### Biaxial strain in the (001) plane and the in-plane stress of MgO (rock salt)

Calculations with PBEsol in SIESTA 5.4.2 show at which biaxial strain in the (001) plane the in-plane stress of MgO (rock salt) comes to 4.036 GPa, within 0.800 GPa. The calculations can be done at -2.4, -1.2, +1.2 and +2.4 % only.

We start at −2.4 %. The result is −9.610 GPa.

The value so far is too low. It is known that more stretching needs more tensile stress. The next run therefore used +1.2 % and gave 3.590 GPa.

This matches the target within the tolerance, so the search ends after two runs.